We searched 8 crystals of the CdI2 type that contain sulfur for one with a density of states near the Fermi level of 0.714 states/eV per atom, within 0.020 states/eV per atom. Each candidate was calculated in turn with rev-vdW-DF2 in VASP. For each candidate, the volume per atom is known from earlier calculations, as shown in the following table.

```json
[
  {"candidate": "TaS2", "volume per atom (Å³)": 19.1},
  {"candidate": "RuS2", "volume per atom (Å³)": 16.6},
  {"candidate": "VS2", "volume per atom (Å³)": 16.7},
  {"candidate": "TiS2", "volume per atom (Å³)": 18.7},
  {"candidate": "PdS2", "volume per atom (Å³)": 17.1},
  {"candidate": "CrS2", "volume per atom (Å³)": 16.7},
  {"candidate": "MoS2", "volume per atom (Å³)": 17.6},
  {"candidate": "NbS2", "volume per atom (Å³)": 18.9}
]
```

We guided the choice by a trend seen in earlier results for crystals of the CdI2 type that contain sulfur. Those with a larger volume per atom mostly show a lower density of states near the Fermi level. We began with MoS2, which gives 0.419 states/eV per atom. The result falls short of the target. VS2, with its smaller volume per atom of 16.7 Å³, gives 0.726 states/eV per atom. The result is within the tolerance, so the search ends with this crystal after two runs.